### Searching among crystals that contain gold for a given minimum direct gap

Candidates from a set of 10 crystals that contain gold are calculated in turn, with PBE in VASP, until one has a minimum direct gap within 0.040 eV of 1.688 eV. The structures used here are those obtained by relaxation with PBEsol. The candidates and their known mean atomic masses are listed here.

| candidate | mean atomic mass (u) |
|---|---|
| Cu5AuBr6 (P3m1) | 83 |
| In2AuCl3 (P-3m1) | 89 |
| RbAuTe (Pmma) | 137 |
| Li3AuS2 (Ibam) | 47 |
| AuBiO3 (Ama2) | 91 |
| AuAsO2 (R-3m) | 76 |
| ZnAu2O4 (I4_1/amd) | 75 |
| Li2AuCl3 (P-3m1) | 53 |
| Li12Au4SO11 (Amm2) | 39 |
| AuAsF4 (Cmmm) | 58 |

For crystals that contain gold, earlier results indicate that the minimum direct gap is mostly smaller where the mean atomic mass is higher. This serves as a guide.

The first candidate is RbAuTe. Its minimum direct gap comes out as 1.013 eV.

Since the value is too low, the search moves to a lower mean atomic mass. AuBiO3, with 91 u, gives 1.167 eV.

This is too low, so a crystal with a lower mean atomic mass is next: AuAsF4, with 58 u. It gives 1.005 eV.

Contrary to the expected tendency, AuAsF4 lies further from the target than before. The mean atomic mass alone does not decide the outcome, and the search goes on. A value below the target calls for a lower mean atomic mass. The choice is Li12Au4SO11, whose mean atomic mass is 39 u, and its result is 1.714 eV.

The target was 1.688 eV. This crystal meets it within the tolerance, so the search stops here.